## The strain normal to the plane of TiPtGe (half-Heusler) as a function of biaxial strain in the (110) plane, and where it meets the target

At what biaxial strain in the (110) plane does the strain normal to the plane of TiPtGe (half-Heusler) come to -2.9 %, within 0.3 %? Calculations with TPSS in VASP will settle this. It is worth stating the constraint explicitly: the only settings available for runs are -3, -1.5, +1.5 and +3 %.

At -3 %, the starting point, the result is 2.7 %.

The value so far is too high. Since a crystal that is stretched in a plane usually gets thinner across it, the next setting should lie on the side this indicates, and so we take +1.5 %, which gives -1.4 %.

The straight line through the two most recent results crosses the target close to +3.1 %. So we run at +3 %, the nearest setting, and get -2.9 %.

The result is close enough to the target of -2.9 %, and no further runs are needed.

It helps to have the runs side by side, so here they are in the order in which they were performed.

| strain (%) | normal strain (%) |
|---|---|
| -3 | 2.7 |
| 1.5 | -1.4 |
| 3 | -2.9 |